The task: among 9 crystals of three elements, find one whose band gap is 3.129 eV, within 0.080 eV. We run B3LYP in VASP for one crystal at a time. The crystal structures were relaxed beforehand with a different method, HSE06. The mean atomic mass is already known for every candidate. Here it is:

| candidate | mean atomic mass (u) |
|---|---|
| AlCuTe2 (I-42d) | 86.43 |
| In2TeS4 (I4/m) | 69.35 |
| MgSiO3 (R-3) | 20.08 |
| In2SeS4 (I4/m) | 62.41 |
| Mg2AsP7 (P1) | 34.04 |
| W3MoO12 (I4mm) | 52.47 |
| Ga2SbP (Pmc2_1) | 73.05 |
| Ga8Sb7P (P3m1) | 90.07 |
| GaCuO2 (R-3m) | 41.32 |

Among crystals of three elements, a higher mean atomic mass mostly goes with a smaller band gap, according to earlier results. That helps us pick the next candidate.

First up is In2TeS4, with a band gap of 2.897 eV. That is too low. So next we pick a crystal with a lower mean atomic mass: In2SeS4, at 62.41 u. It gives 3.129 eV. It meets the target within the tolerance. We have found our crystal.